This section determines the biaxial strain in the (001) plane that brings the band gap of Al3InCd2O8 (Cm) to 1.06 eV, to within 0.01 eV, using PBE as implemented in SIESTA 5.4.2. The atomic positions and cell shapes were optimized in advance with another method, PBEsol. Calculations are available only at the settings 0, +1.5, +3 and +4.5 %.

The initial run is made at +4.5 % and gives 0.95 eV. The result of the first run, made at an end of the range, is too low. Only settings on one side are left, and +3 % comes next, giving 1.06 eV. That result is within the tolerance, and the search is complete after two runs.